A crystal with the wanted density among crystals that contain arsenic

Here is the search for a density of 5.6 g/cm³, within 0.1 g/cm³, among 8 crystals that contain arsenic. Each candidate was calculated in turn with BLYP in the unnamed plane-wave code.

Below is the mean atomic mass of each candidate, which was known beforehand.

```
candidate           mean atomic mass (u)
SnAs (rock salt)                    96.8
BAs (zinc blende)                   42.9
ScAs (rock salt)                    59.9
GaAs (I-4m2)                        72.3
GaAs (Pmmm)                         72.3
GaAs (zinc blende)                  72.3
InAs (zinc blende)                  94.9
AlAs (zinc blende)                  51.0
```

Earlier results for crystals that contain arsenic show that those with a higher mean atomic mass mostly have a higher density as well, so I used that to guide the choice.

First up was SnAs, with a result of 6.1 g/cm³.

Too high, so I picked GaAs (I-4m2), whose mean atomic mass of 72.3 u is lower. Its result was 5.6 g/cm³.

That puts it within the tolerance, so I stopped the search with this crystal.